### The biaxial strain in the (0001) plane at which VMoSe2S2 (P3m1) reaches a target strain normal to the plane

The aim of this experiment is to find the biaxial strain in the (0001) plane at which VMoSe2S2 (P3m1) has a strain normal to the plane of −1.267 %, with a tolerance of 0.100 %. The runs use PBE+D3(BJ) in GPAW. We can perform runs at -3, -1.5, +1.5 and +3 %, but at no other settings.

A first calculation at −1.5 % returns 0.681 %.

So far the result is too high. It is known that a crystal that is stretched in a plane usually gets thinner across it. The search therefore continues with +1.5 %, and the calculation returns −0.656 %.

From the last two results a linear estimate of +2.9 % follows. The nearest available setting to this is +3 %, which gives −1.269 %.

With this the target of −1.267 % is met within the tolerance, and the search is complete.